The target is a minimum direct gap of 2.033 eV ± 0.090 eV. Among 10 crystals of two elements, candidates are calculated one by one using LDA (CP2K).

For each candidate, the mean nearest-neighbour distance is available from earlier calculations and is given in the table below.

| candidate | structure | mean nearest-neighbour distance (Å) |
|---|---|---|
| As2Te3 | C2/m | 2.74 |
| SiSn | wurtzite | 2.56 |
| V2O5 | P2_1/m | 1.69 |
| GeO2 | rutile | 1.86 |
| AlSe | P-6m2 | 2.43 |
| Al2S3 | R-3c | 2.35 |
| ZrO2 | I4_1/amd | 2.05 |
| InP | wurtzite | 2.53 |
| TlF | rock salt | 2.72 |
| SiGe9 | R3m | 2.40 |

Candidates are ordered using a trend found earlier for crystals of two elements, in which a larger mean nearest-neighbour distance mostly goes with a smaller minimum direct gap. The first candidate, InP, gives a minimum direct gap of 0.567 eV. The last value lies below the target. Moving to a smaller mean nearest-neighbour distance, ZrO2 (2.05 Å) is calculated, and 4.096 eV is obtained. A straight line through the last two results places the target at a mean nearest-neighbour distance of about 2.33 Å. The closest remaining candidate is Al2S3 (2.35 Å), which gives 2.687 eV. The last two points, taken as linear, give a mean nearest-neighbour distance of about 2.49 Å for the target. The nearest remaining candidate, AlSe with 2.43 Å, gives 2.001 eV. The crystal therefore matches the target of 2.033 eV within tolerance, after four runs.